Target: a volume per atom of 11.143 Å³ for MgSnO3 (R3c), within 0.008 Å³. Setting to vary: strain along [0001] under uniaxial stress. Each value is calculated with PBEsol in VASP. Only -3, -2, -1 and 0 % can be used as settings.

The first run is at 0 %. It gives 11.196 Å³. So far the value is too high. Physics helps here: stretching a crystal usually gives it more volume. The next run therefore uses −2 % and gives 11.084 Å³. The last two runs define a straight line. It meets the target at roughly −0.9 %. At −1 %, the nearest setting, we get 11.140 Å³. This meets the target of 11.143 Å³. The search took three runs.